# How the biaxial strain in the (001) plane is chosen to give ZnCu2SiTe4 (I-42m) a wanted minimum direct gap

A value of the biaxial strain in the (001) plane is looked for at which the minimum direct gap of ZnCu2SiTe4 (I-42m) lies within 0.008 eV of 0.545 eV. The calculations are done in VASP 6.6.1 with r2SCAN. Runs are restricted to a fixed set of settings, namely 0, +0.8, +1.6 and +2.4 %.

The search is started at 0 %, where 0.579 eV is obtained. The first run was made at an end of the range, and the value obtained was too high. Only the settings on one side therefore remain, so +1.6 % is tried next. It gives 0.505 eV. A straight line through the last two runs reaches the target at about +0.74 %. The nearest setting available is +0.8 %, where 0.543 eV is obtained. The result is close enough to the target, 0.545 eV, and no further runs are needed. In total, three runs were made.